Search for a target elastic constant C13 among crystals of three elements

The aim is to find which of 11 crystals of three elements has an elastic constant C13 of 47.17 GPa, within 2.00 GPa. The elastic constant C13 is calculated for one candidate at a time with PBEsol+D3 in SIESTA. For each candidate, the mean nearest-neighbour distance has been determined in earlier calculations:

```
candidate,mean nearest-neighbour distance (Å)
Mg4TeS3 (P3m1),2.481
CdZnS2 (P3m1),2.380
GaTlSe2 (I4/mcm),2.645
LiInS2 (R-3m),2.626
MgBe2P2 (P-3m1),2.271
MgZnSe2 (P3m1),2.478
ZnSnSe2 (R3m),2.558
SiSnC2 (R3m),1.956
GaAlSb2 (P3m1),2.655
GaIn3Te4 (P3m1),2.739
CuAsN2 (I-42d),1.898
```

Previous results for crystals of three elements show mean nearest-neighbour distance and elastic constant C13 varying in opposite directions in most cases, those with a larger mean nearest-neighbour distance having a lower elastic constant C13. This was used to direct the search.

The first candidate is LiInS2, with a calculated elastic constant C13 of 28.27 GPa.

The value falls short of the target. The next candidate therefore has a smaller mean nearest-neighbour distance: MgZnSe2, at 2.478 Å, which gives 47.82 GPa.

As the result lies within the tolerance, the search ended with this crystal.